### Finding the biaxial strain in the (100) plane that gives PdPtSi2 (P2_1/m) a chosen density

Here we look for the biaxial strain in the (100) plane at which the density of PdPtSi2 (P2_1/m) equals 10.113 g/cm³, within 0.020 g/cm³, based on MACE-MPA-0 calculations in MACE 0.3.16. Runs are available only at the following settings: -3, -2, -1 and 0 %.

A first run at -1 % yields 10.023 g/cm³. At this point the value is too low. We know that stretching a crystal usually lowers its density. Following that, the next choice is -3 %, and the result is 10.214 g/cm³. The last two runs, joined by a straight line, give an estimate of about -1.9 %. The next run therefore goes to -2 %, the nearest available setting, giving 10.124 g/cm³. That is within the tolerance of the target, so the search ends after three runs in total.

The table below lists all of these runs in the order in which they were made.

| strain (%) | density (g/cm³) |
|---|---|
| -1 | 10.023 |
| -3 | 10.214 |
| -2 | 10.124 |